For Pt8SeS7 (P1), we look for the strain along [010] under uniaxial stress that brings the transverse strain to 0.408 %, within 0.070 %. The runs are done with GFN1-xTB in tblite 0.8.0. Runs can only be done at -1.6, -0.8, +0.8 and +1.6 %. Nothing in between is available.

At +0.8 %, the first calculation yields -0.347 %. The value so far is too low. Since a crystal that is stretched in one direction usually shrinks across it, the next run moves to -1.6 %, which gives 0.762 %.

The linear estimate from the last two runs puts the target near -0.83 %. We run at -0.8 %, the closest setting, and obtain 0.387 %. That is close enough to the target of 0.408 %, so the search stops here after three runs.